At which uniaxial strain along z does ZnS (wurtzite) attain a shortest interatomic distance of 2.308 Å within 0.001 Å? I address this question with LDA in the unnamed plane-wave code. I could only run calculations at 0, +0.6, +1.2, +2.4 and +3 %, so the answer is restricted to these settings.

I begin at 0 %, where I find 2.293 Å. At this point my result was too low. It is known that stretching a crystal usually moves its atoms apart, so the next setting I chose was +1.2 %, and it yielded 2.301 Å. A linear estimate from the last two points gives about +2.25 %. I therefore run at +2.4 %, the nearest available setting, and get 2.308 Å. This matches the target of 2.308 Å within the tolerance, so I stopped the search after three runs.